This section concerns the biaxial strain in the (11-20) plane needed for the density of ZnTe (wurtzite) to reach 5.219 g/cm³, within a tolerance of 0.010 g/cm³. I ran MACE-MPA-0 calculations in MACE 0.3.16 at successive settings. Calculations can be carried out only at the following settings: 0, +1, +2 and +3 %.

The first run, at +3 %, gave 5.160 g/cm³. It is known that stretching a crystal usually lowers its density. As my value so far was too low, I moved to +1 %, where the calculation gave 5.291 g/cm³.

From a linear estimate through the last two points, the target should lie at roughly +2.1 %. I chose +2 % as the nearest available setting, which gave 5.226 g/cm³. With this value inside the tolerance, I stopped the search after three runs in total.